## Matching a target maximum atomic spin moment in VO2 (rutile) by varying the share of O replaced by F

This search looks for the share of O replaced by F that brings the maximum atomic spin moment of VO2 (rutile) to 1.21 μB, with a tolerance of 0.03 μB, using PBEsol calculations run in VASP. The available settings for this search are 0, 6.25, 12.5 and 25 %, so the answer has to be taken from these alone.

A first calculation at 25 % gives a value of 1.58 μB. With the first run at the extreme setting and its value too high, there is no room to move outward. The search proceeds with 6.25 % and obtains 1.20 μB.

Since this matches the target of 1.21 μB within the tolerance, no further runs are needed. An interpolation between the calculated points places the exact value of 1.21 μB near 6.74 %.